**Tuning the mean nearest-neighbour distance of CoSi2 (fluorite) by biaxial strain in the (001) plane**

Goal: find the biaxial strain in the (001) plane at which the mean nearest-neighbour distance of CoSi2 (fluorite) reaches 2.302 Å, within 0.001 Å. Calculated with PBEsol in GPAW. We can compute at -0.8, 0, +0.8 and +1.6 % and at no other settings.

First calculation at 0 % gives 2.306 Å. -0.8 % is next, because stretching a crystal usually moves its atoms apart and the value so far is too high. It gives 2.302 Å. This is within the tolerance of the target. The search ends.